The density of Ni3PtRu3Ge4 (P3m1) depends on the biaxial strain in the (0001) plane. Target: 10.372 g/cm³, tolerance 0.006 g/cm³. Each run is a MACE-MPA-0 calculation in MACE. Runs are possible at -2.25, -1.5, -0.75 and 0 % only.

Run 1 at 0 % gives 10.248 g/cm³. Current result: too low. From physics, stretching a crystal usually lowers its density. So the search moves to −0.75 %. Result: 10.299 g/cm³. A linear estimate puts the target near −1.82 %. The run at −1.5 %, the nearest available, gives 10.338 g/cm³. The last two points, joined by a straight line, hit the target near −2.15 %. Next run: −2.25 %. Result: 10.371 g/cm³. This falls within the tolerance, and the search is done.

The table gives every run described above, in order of execution.

\begin{tabular}{lr}
\hline
strain (\%) & density (g/cm³) \\
\hline
0 & 10.248 \\
-0.75 & 10.299 \\
-1.5 & 10.338 \\
-2.25 & 10.371 \\
\hline
\end{tabular}